**Finding the biaxial strain in the (010) plane that gives BaTiO3 (Amm2) a chosen in-plane stress**

What biaxial strain in the (010) plane brings the in-plane stress of BaTiO3 (Amm2) to 3.89 GPa? We accept anything within 0.50 GPa and find it with PET-OMat-S+D3(BJ) calculations in UPET 0.3.1. The list of possible settings is short: -1.5, -0.75, +0.75 and +1.5 %. Nothing outside that list can be run.

First we try +0.75 %. The result is 2.16 GPa.
The result is too low. It helps to recall that more stretching needs more tensile stress. Following that, we try +1.5 %, which gives 4.12 GPa.
This is close enough to 3.89 GPa, and we can stop after two runs.